## Screening crystals of space group Cm by minimum direct gap

Among 11 crystals of space group Cm, which one reaches a minimum direct gap of 3.616 eV, to within 0.100 eV? Candidates are calculated one by one with PBE in CP2K 2026.2. All structures had first been relaxed using PBEsol. The mean atomic mass of each candidate is already known and is listed below.

| candidate | mean atomic mass (u) |
|---|---|
| MgZnO2 | 30.4 |
| CdGe2SnN4 | 54.1 |
| Al4AsP3 | 34.5 |
| InBN2 | 38.4 |
| Al5Ga3N8 | 28.5 |
| ScInBN3 | 35.4 |
| LuAl2InO6 | 44.0 |
| B2PN | 16.7 |
| AlGaIn2Se6 | 80.0 |
| GaAl3N4 | 25.8 |
| Sc3AlGaN5 | 30.2 |

The choice is guided by earlier results for crystals of space group Cm. In these, crystals with a higher mean atomic mass mostly have a smaller minimum direct gap. Al5Ga3N8 is calculated first and gives 3.356 eV. The value falls short, so I move to GaAl3N4, where the mean atomic mass is lower (25.8 u). It gives 3.575 eV. So this is the crystal that fits the target of 3.616 eV. The search ends after two runs.